Finding the pressure that gives Li2TaNbO6 (P4/m) a wanted band gap

Using HSE06@PBE in GPAW 26.7.0, we look for the pressure at which the band gap of Li2TaNbO6 (P4/m) comes to 3.925 eV, with a tolerance of 0.008 eV. The crystal structures come from an earlier relaxation with PBE. We can only run the calculations at 0, 5, 10 and 20 GPa.

We begin with a run at 0 GPa, which gives 3.860 eV.

I start at one end of the range, and the result falls short. This leaves settings on one side only. With 10 GPa, the value becomes 3.972 eV.

The last two runs suggest, by a straight line, that the target lies at about 5.8 GPa. We therefore run at 5 GPa, the closest available choice, and get 3.921 eV.

This meets the target of 3.925 eV within the tolerance, and the search finishes after three runs.

Here are all the runs described above, listed from first to last:

| pressure (GPa) | band gap (eV) |
|---|---|
| 0 | 3.860 |
| 10 | 3.972 |
| 5 | 3.921 |